Strain along [1-100] under uniaxial stress and the volume per atom of InBO3 (R-3c)

The aim was to find the strain along [1-100] under uniaxial stress at which the volume per atom of InBO3 (R-3c) reached 10.331 Å³, within 0.005 Å³. Each run was an LDA calculation in CP2K. Runs were possible only at -2, -1, 0, +1 and +2 %.

The search began at 0 %, which gave 10.307 Å³. The last value was too low. The next setting, +2 %, was taken from the side indicated by the fact that stretching a crystal usually gives it more volume, and the run gave 10.358 Å³. A straight line through the last two runs reached the target at about +0.9 %. The nearest available setting was +1 %, which gave 10.333 Å³. This met the target within the tolerance. In all, three runs were made.

The table below lists all runs described above, in the order in which they were made.

```
strain (%),volume per atom (Å³)
0,10.307
2,10.358
1,10.333
```